Question: which of 11 zinc-doped crystals has a change in volume per atom of 0.74 %, within 0.06 %? The change in volume per atom is calculated with PBEsol in the unnamed plane-wave code, one candidate at a time.

Table: distance to the site's neighbours for each candidate, from earlier calculations.

| candidate | crystal structure | defect | mean distance to neighbours (Å) |
|---|---|---|---|
| Zr2GaFe3 | P6_3/mmc | Zn-doped, cell of 36 atoms | 2.499 |
| Cu2O | Pn-3m | Zn-doped, cell of 48 atoms | 1.920 |
| GeO2 | P3_121 | Zn-doped, cell of 27 atoms | 1.866 |
| Sc3InN | Pm-3m | Zn-doped, cell of 35 atoms | 3.083 |
| SiO2 | P4_12_12 | Zn-doped, cell of 24 atoms | 1.861 |
| Co3W | P6_3/mmc | Zn-doped, cell of 24 atoms | 2.543 |
| W | bcc | Zn-doped, cell of 32 atoms | 2.750 |
| LiTaO3 | R3c | Zn-doped, cell of 40 atoms | 2.017 |
| HfGaNi | P-62m | Zn-doped, cell of 27 atoms | 2.520 |
| ScGaCu2O4 | P-3m1 | Zn-doped, cell of 32 atoms | 2.114 |
| TiSiGe | Fdd2 | Zn-doped, cell of 36 atoms | 2.722 |

Guide: among zinc-doped crystals, earlier results link a larger distance to the site's neighbours with a smaller change in volume per atom in most cases.

1. The search starts with Zn-doped W, which gives -0.35 %.
2. The value falls short of the target, so the choice moves to a smaller distance to the site's neighbours. Zn-doped ScGaCu2O4 (2.114 Å) gives 0.75 %.

This matches the target of 0.74 %, so this crystal is the one sought. The search ends after two runs.